Finding a crystal with a given elastic constant C44 among crystals that contain oxygen

The search covers 8 crystals that contain oxygen. Sought: an elastic constant C44 of 23 GPa within 2 GPa, calculated with MACE-MPA-0 in MACE 0.3.16, one candidate per run.

Known formation energy per candidate, taken from previous calculations:

| candidate | structure | formation energy (eV/atom) |
|---|---|---|
| Zn3SiO5 | P4/nmm | -1.940 |
| KAsO2 | R-3m | -1.171 |
| AlGa3Cu4O8 | P-3m1 | -1.644 |
| NaLaPb2O6 | P4/mmm | -1.688 |
| SnPb3O | Pm-3m | -0.366 |
| GaInBi2O6 | P-6m2 | -1.575 |
| KRu2BiO6 | P4/mmm | -1.207 |
| Ba2ZrRuO6 | P4/mmm | -2.620 |

For crystals that contain oxygen, formation energy and elastic constant C44 have mostly moved in opposite directions in earlier results: a higher formation energy, a lower elastic constant C44. Candidates are picked accordingly. First candidate: Zn3SiO5, with an elastic constant C44 of 55 GPa. Since the value is above the target, KAsO2 follows, with its higher formation energy of -1.171 eV/atom. It gives 37 GPa. From a linear estimate the target lies at a formation energy of about -0.573 eV/atom. SnPb3O, with -0.366 eV/atom, comes nearest of those left and gives 13 GPa. Search ended without a match after three runs. From the results so far and the search rule, the wanted crystal should have a formation energy between -1.171 eV/atom and -0.366 eV/atom, but no untried candidate falls in that range. Closest result: SnPb3O, at 13 GPa.